To find which of 12 sheets that contain sulfur reaches an electron affinity of 3.50 eV within 0.08 eV, we ran HSEsol calculations in VASP, one candidate at a time. The crystal structures had been relaxed with PBE before these calculations. Each candidate's band gap had been calculated earlier. These values are given below.

| candidate | band gap (eV) |
|---|---|
| Bi2Sb2Te3SeS2 | 0.9 |
| WMo2S6 | 2.1 |
| LaBiS2O | 1.3 |
| ZrSn2S6 | 1.8 |
| TiS2 | 0.7 |
| PtS2 | 2.6 |
| WMo3S8 | 2.2 |
| As4SeS5 | 3.1 |
| Hf3SnS8 | 0.8 |
| Pb4S3O | 1.5 |
| As2S3 | 3.2 |
| Al2SeS | 2.7 |

Earlier results had shown that, for sheets that contain sulfur, the band gap and electron affinity mostly move in opposite directions, a larger band gap going with a smaller electron affinity. This informed the choice.

1. A first calculation for Bi2Sb2Te3SeS2 gave 4.82 eV.
2. Too high. The next candidate, WMo2S6, had a larger band gap of 2.1 eV and came out at 4.24 eV.
3. The value was above the target. We moved to a larger band gap and took Al2SeS (2.7 eV), which gave 3.86 eV.
4. This was too high, so a crystal with a larger band gap came next: As4SeS5, whose band gap is 3.1 eV. It gave 3.49 eV.

This was the crystal we were looking for, so the search ended after four runs.